Task: among 13 crystals that contain tantalum, find one with a density of 18.4 g/cm³ ± 0.4 g/cm³. Each candidate is calculated separately with PET-OMAD-S in UPET. The table gives the known mean atomic mass of every candidate.

| candidate | structure | mean atomic mass (u) |
|---|---|---|
| HfTa2Si3C6 | P3m1 | 58.06 |
| TaW6Mo | R-3m | 172.49 |
| Ta3Nb2C5 | R3m | 78.87 |
| TaSi3Ge3C | P3m1 | 61.89 |
| TaNb | Cmmm | 136.93 |
| TaWGe | P4/nmm | 145.81 |
| Ta2Nb3C5 | R-3m | 70.07 |
| Ta6CN5 | P2/m | 97.31 |
| HfTaB4 | Pmmm | 67.11 |
| ZrHf2Ta3N6 | P-62m | 89.59 |
| LiTaSe3 | R-3c | 84.96 |
| TaW2Si3Ge3 | Cm | 94.53 |
| TiTaNb2C4 | I-4m2 | 57.83 |

Guide for the choice: in earlier results for crystals that contain tantalum, the density was mostly higher where the mean atomic mass was higher.

The calculation for TaW2Si3Ge3, the first candidate, yields 10.9 g/cm³.

The value falls short of the target, so the next candidate has a higher mean atomic mass. TaW6Mo, at 172.49 u, gives 18.1 g/cm³.

That is the crystal sought. Search complete after two runs.